The aim is to find the strain along [0001] under uniaxial stress at which GeSn5 (P3m1) attains a density of 5.67 g/cm³, to within 0.01 g/cm³. Calculations with PET-OMAD-S in UPET provide the answer. We restrict the runs to -4.5, -3, -1.5 and 0 %, and no intermediate settings are computed.

A first run at 0 % returns 5.64 g/cm³. The search now has a value that is too low. Because stretching a crystal usually lowers its density, it turns to −3 %, and this run produces 5.71 g/cm³. A straight line through the last two runs reaches the target at about −1.3 %. The nearest available setting is −1.5 %, and it gives 5.68 g/cm³. With this result inside the tolerance, the search concludes.